Search for the thickness of a film with (100) faces that gives Nb2CN (Imm2) a target mean nearest-neighbour distance

The question is at which thickness of a film with (100) faces the mean nearest-neighbour distance of Nb2CN (Imm2) reaches 2.117 Å, within 0.002 Å. Calculations with MACE-MPA-0 in MACE answer it. The set of accessible settings is limited to 4.5, 6, 7.5 and 9 Å.

The first run is made at 7.5 Å. It gives 2.145 Å. This value is too high. One run does not show which way to go. A second run is therefore made at 9 Å. It gives 2.154 Å.

The direction was wrong. A run at 6 Å follows on the other side and gives 2.118 Å. The condition is fulfilled. No further runs are needed.